## Screening films that contain selenium by ionisation energy

We searched 9 films that contain selenium for an ionisation energy of 5.82 eV within 0.05 eV, running PBE in Quantum ESPRESSO on one candidate at a time.

Earlier calculations had given the mean nearest-neighbour distance for every candidate, as listed below.

| candidate | crystal structure | film | mean nearest-neighbour distance (Å) |
|---|---|---|---|
| Zn4TeSe2S(11-20) | P3m1 | 10.2 Å | 2.421 |
| Zn5TeSe4(100) | I-4m2 | 4.1 Å | 2.420 |
| Sc2GeTe3Se(010) | Imm2 | 8.8 Å | 2.723 |
| Pb3SeS2(100) | C2/m | 6.4 Å | 2.740 |
| Cd4Te3Se(010) | Cm | 4.6 Å | 2.702 |
| Sn5Se3S2(11-20) | R-3m | 6.3 Å | 2.696 |
| Li3PSe2S2(110) | Fmm2 | 11.6 Å | 2.249 |
| Zn5Se3S2(100) | I-4m2 | 4.0 Å | 2.326 |
| CdHg4Se5(100) | I-4m2 | 6.6 Å | 2.650 |

In earlier results for films that contain selenium, the ionisation energy was mostly lower when the mean nearest-neighbour distance was larger. The candidates were chosen with this in mind.

First, CdHg4Se5(100) was calculated and gave 5.33 eV. To bring the value up, we picked Zn4TeSe2S(11-20), with a smaller mean nearest-neighbour distance of 2.421 Å, and obtained 5.37 eV. Too low: the next choice was Li3PSe2S2(110), whose mean nearest-neighbour distance was smaller at 2.249 Å. The result was 5.93 eV. The linear estimate pointed to a mean nearest-neighbour distance of about 2.283 Å. Among the remaining candidates, Zn5Se3S2(100) was nearest with 2.326 Å, and it gave 5.83 eV. Zn5Se3S2(100) met the target with 5.83 eV, after four runs.